We want the biaxial strain in the (001) plane at which FeNiB2 (Pmn2_1) has a mean nearest-neighbour distance of 1.9606 Å. A deviation of up to 0.0009 Å is acceptable. The calculations use PBE in VASP. Runs are available only at -2.4, -1.2, 0, +1.2 and +2.4 %.

First run: at +1.2 %, the result is 1.9685 Å. At this point the value is too high. A known fact helps here: stretching a crystal usually moves its atoms apart. It points the search toward 0 %. The value for 0 % is 1.9670 Å. The last step went the right way but not far enough. So the next run is at -1.2 %, further on. It gives 1.9611 Å. So -1.2 % is the answer: it gives 1.9611 Å. The search used three runs.